Using HSE06@PBE in GPAW 26.7.0, I searched for the biaxial strain in the (0001) plane at which CaMg2As2 (P-3m1) has a band gap of 1.80 eV, within 0.01 eV. Before these runs, all structures were relaxed with PBEsol. Runs were only possible at -0.75, 0, +0.75 and +1.5 %, so the answer is limited to those points.

Starting at 0 %, the result is 1.94 eV. That is too high, and one run doesn't show which way to go, so the second run is at +0.75 %. It gives 1.87 eV. Drawing a straight line through the last two points puts the target near +1.50 %. At +1.5 %, the closest setting available, the result is 1.80 eV. With that, the target is met within tolerance and no further runs are needed.